# Search over biaxial strain in the (0001) plane for a target volume per atom of VGe2SbTe5 (P3m1)

At which biaxial strain in the (0001) plane does the volume per atom of VGe2SbTe5 (P3m1) reach 27.513 Å³, within 0.050 Å³? This is determined by calculations with rev-vdW-DF2 in VASP. Only the settings -1.6, -0.8, 0, +0.8 and +1.6 % are available for calculation.

The search begins at −1.6 %, which gives 27.278 Å³. Result so far: too low. It is known that stretching a crystal usually gives it more volume. Accordingly, 0 % was run next and gave 27.762 Å³. By a straight line through the two latest results, the target lies at about −0.82 %. The run at −0.8 %, nearest to it, gives 27.515 Å³. The value is within the tolerance, and the search was stopped here, after three runs.